We are given 12 films that contain oxygen and wish to find one whose ionisation energy lies within 0.2 eV of 8.4 eV. The ionisation energy is computed for a single candidate at a time, with HISS+SOC in the unnamed plane-wave code. It should be borne in mind that the atomic positions and cell shapes come from a prior relaxation with HSE06. For each candidate the band gap has been calculated before, and the values are listed in the table.

```
candidate,crystal structure,film,band gap (eV)
CaSnO3(10-11),R-3,18.2 Å,4.67
BiVO4(100),I4_1/amd,11.0 Å,4.02
CdSnO3(11-20),R3c,11.1 Å,3.12
Ca2PtO4(100),Pbam,11.4 Å,2.16
Bi2SeO6(110),Ccce,8.0 Å,4.22
ScZrTaO6(100),P4_2nm,9.6 Å,6.03
HfO2(101),P4_2/nmc,8.8 Å,6.78
InBiO3(11-20),R3c,8.8 Å,4.02
TaGaO4(010),P2/c,16.7 Å,5.84
Ba3Lu2O6(101),I4/mmm,8.4 Å,4.40
Ba4P2O(110),Cmce,6.5 Å,1.39
NbGaO4(010),P2/c,11.1 Å,5.20
```

Previous results for films that contain oxygen suggest that a larger band gap generally accompanies a higher ionisation energy. The choice of candidate is guided by this.

For the first candidate, Ca2PtO4(100), we obtain an ionisation energy of 5.7 eV.

Too low, so a larger band gap is wanted. We take Ba3Lu2O6(101) (4.40 eV), which yields 5.4 eV.

With Ba3Lu2O6(101) the value has moved the wrong way, which shows that the band gap is not the only factor. We carry on with the search. Since the value is too low, we choose HfO2(101), with a larger band gap of 6.78 eV, and obtain 8.4 eV.

This crystal is therefore the one we wanted, found after three runs.